### NbMo3 (Cmmm): strain along [010] under uniaxial stress required for a specified transverse strain

Calculations with r2SCAN in VASP 6.6.1 are used to find the strain along [010] under uniaxial stress at which NbMo3 (Cmmm) has a transverse strain of 0.338 %, within 0.060 %. The set of permitted settings is limited to -2, -1, +1 and +2 %.

A first calculation at +2 % gives -0.620 %. -1 % is chosen next because the value is too low and a crystal that is stretched in one direction usually shrinks across it. The calculation returns 0.323 %. That lies within the tolerance, which ends the search.